For Na4SiO4 (P-1), the strain along [010] under uniaxial stress is sought at which the volume per atom amounts to 13.07 Å³, with a tolerance of 0.01 Å³. Calculations with PET-OMat-S in UPET serve to find it. The settings open to calculation are restricted to -3, -2, -1 and 0 %.

The first run, at 0 %, gives 13.20 Å³. The value obtained so far is too high. Since stretching a crystal usually gives it more volume, the next run is made at -1 %, which gives 13.13 Å³. A linear estimate from the last two runs places the target at about -1.9 %. The run is therefore made at -2 %, the nearest available setting, and yields 13.07 Å³. The tolerance is thereby met, and no further runs are needed.